The following runs, performed with r2SCAN in the unnamed code, seek the share of S replaced by Te that brings the lattice parameter a of Mg2ZnHgS4 (I-42m) to 6.0821 Å, with a tolerance of 0.0400 Å. Calculations are available only at the following settings: 0, 25, 50, 75 and 100 %.

The first run, at 100 %, gives 6.4132 Å.

At the extreme setting used first, the value was too high. This leaves only the settings on one side to be tried. The run at 50 % gives 6.0921 Å. This is close enough to the target of 6.0821 Å to satisfy the tolerance. The search therefore ends, having required two runs.